To find the biaxial strain in the (001) plane at which FeNiSi2 (P2_1) has a volume per atom of 10.022 Å³ (within 0.020 Å³), I ran a series of LDA calculations in CP2K. The available settings are limited to -4.5, -3, -1.5 and 0 %, so the answer has to be taken from among these.

At 0 %, the calculation gives 10.502 Å³. At this point the result is too high. It is known that stretching a crystal usually gives it more volume, so the search moves to -3 %. This gives 10.161 Å³. Linearly, the target would be reached at about -4.2 %. The nearest setting available is -4.5 %, and it yields 10.018 Å³. This meets the target within the tolerance. The search is complete after three runs.